We sought, among 12 films that contain gallium, a crystal with an ionisation energy of 7.96 eV to within 0.07 eV. Candidates were calculated one after another with LDA using SIESTA 5.4.2. Structural relaxation had been carried out beforehand using PBEsol.

As a starting point, the table below lists the band gap of each candidate as obtained in earlier calculations.

| candidate | crystal structure | film | band gap (eV) |
|---|---|---|---|
| GaAlP2(11-20) | P3m1 | 5.8 Å | 1.1 |
| MgGaInO4(11-20) | R3m | 8.4 Å | 1.8 |
| Ga3AsN2(100) | Imm2 | 5.1 Å | 0.9 |
| AlGa4InAs6(010) | Cm | 6.1 Å | 0.3 |
| Ga3In2Sb5(11-20) | R3m | 8.9 Å | 0.6 |
| GaAlAs2(11-20) | R3m | 10.1 Å | 0.8 |
| Ga3AlN4(010) | Cm | 4.7 Å | 1.5 |
| Ga2SeS(100) | Pmn2_1 | 5.6 Å | 0.3 |
| AlGaHgO4(11-20) | R3m | 7.8 Å | 1.2 |
| NbGaO4(100) | C2/m | 11.9 Å | 3.2 |
| AlGa2In2P5(11-20) | R3m | 4.0 Å | 1.9 |
| Al4GaSb2As3(11-20) | R3m | 8.3 Å | 0.8 |

Among films that contain gallium, a larger band gap has mostly been found together with a higher ionisation energy in earlier results, and the selection of candidates was guided accordingly.

The calculation for AlGaHgO4(11-20), taken first, gives 6.82 eV. As the result falls short of the target, we turned to a crystal with a larger band gap, namely AlGa2In2P5(11-20) (1.9 eV), which yields 5.62 eV. The result for AlGa2In2P5(11-20) runs counter to the rule of thumb, and the band gap therefore cannot be the only consideration. To raise the result, we selected a crystal with a larger band gap: NbGaO4(100), at 3.2 eV. Its calculation yields 7.94 eV. As this value matches the target within the tolerance, the search ends with this crystal, after three runs in total.